Finding a crystal with a set density among crystals of space group Fd-3m

Which of 11 crystals of space group Fd-3m reaches a density of 7.501 g/cm³, within 0.200 g/cm³? We answer this with PET-OMAD-S+D3(BJ) in UPET, calculating one candidate at a time. The mean atomic mass is available in advance for every candidate and appears in the table below.

```json
[
  {"candidate": "Sn3N4", "mean atomic mass (u)": 59},
  {"candidate": "Ge2Bi2O7", "mean atomic mass (u)": 61},
  {"candidate": "P2O3", "mean atomic mass (u)": 22},
  {"candidate": "SiO2", "mean atomic mass (u)": 20},
  {"candidate": "La2Zr2O7", "mean atomic mass (u)": 52},
  {"candidate": "Si3N4", "mean atomic mass (u)": 20},
  {"candidate": "Ge3N4", "mean atomic mass (u)": 39},
  {"candidate": "GeO2", "mean atomic mass (u)": 35},
  {"candidate": "TiO2", "mean atomic mass (u)": 27},
  {"candidate": "La2Ti2O7", "mean atomic mass (u)": 44},
  {"candidate": "SnO2", "mean atomic mass (u)": 50}
]
```

Among crystals of space group Fd-3m, a higher mean atomic mass mostly goes with a higher density, according to earlier results. The search uses this to pick candidates.

We start with SiO2, whose density comes out as 1.952 g/cm³.

Since the value is too low, we move to a higher mean atomic mass and calculate La2Zr2O7 (52 u), which yields 6.128 g/cm³.

To raise the value, the next candidate is Ge2Bi2O7, with a higher mean atomic mass of 61 u. It gives 8.674 g/cm³.

A straight line through the last two results puts the target at a mean atomic mass of about 57 u. Among the remaining candidates, Sn3N4 comes nearest (59 u), and it gives 7.556 g/cm³.

That matches the target of 7.501 g/cm³ within the tolerance, and the search ends after four runs.